There are 12 sheets that contain bromine to choose from, and the one wanted has an ionisation energy of 5.38 eV, to within 0.08 eV. Its ionisation energy is found by calculations with LDA in GPAW 26.7.0, done for one candidate after another. For the relaxation of the crystal structures, PBE+D3(BJ) was used, a different method from the one behind these values.

From previous calculations, the band gap is known for all of the candidates. These values are collected in the table.

| candidate | form | band gap (eV) |
|---|---|---|
| Nb3Br8 | 2 layers | 0.235 |
| AuBr | 5 layers | 1.390 |
| NbInP2Br2 | single layer | 0.361 |
| PtPBr | 3 layers | 0.446 |
| AgSbBr4 | single layer | 1.303 |
| MgZnBr4 | 3 layers | 3.321 |
| BiBr3 | 2 layers | 2.690 |
| LiInI2Br2 | single layer | 1.603 |
| GaAgBr4 | 2 layers | 1.075 |
| YBr3 | 2 layers | 3.592 |
| InBr3 | 2 layers | 2.472 |
| NiBr2 | single layer | 0.428 |

For sheets that contain bromine, previous calculations suggest that a larger band gap usually goes together with a higher ionisation energy. The search made use of this trend.

The first candidate is Nb3Br8, and its ionisation energy comes out as 4.76 eV. The result lies below the target, so GaAgBr4 is tried next, as its band gap is larger (1.075 eV). It gives 6.22 eV. A linear estimate points to a band gap of about 0.592 eV. Among the remaining crystals, PtPBr is closest (0.446 eV). For it, 5.35 eV is found. With this value inside the tolerance, this crystal is the one that was looked for.